The task: find the biaxial strain in the (0001) plane at which ZnHg6Te6Se (R3m) has a mean nearest-neighbour distance of 2.8144 Å, to within 0.0010 Å. Each run is a PBE calculation in Quantum ESPRESSO. Only the settings -1, 0, +1 and +2 % are available for runs.

At +2 %, the first result is 2.8169 Å. The current value is too high. Since stretching a crystal usually moves its atoms apart, we choose 0 %, and the result is 2.8026 Å. The target lies between the results at 0 % and +2 %, so we try +1 %, which lies between them. It gives 2.8108 Å. The target 2.8144 Å falls between the results of the neighbouring settings +1 % and +2 %. Both are outside the tolerance, so no setting succeeds. The nearest is +2 % with 2.8169 Å, and a line through both results crosses the target at roughly +1.6 %.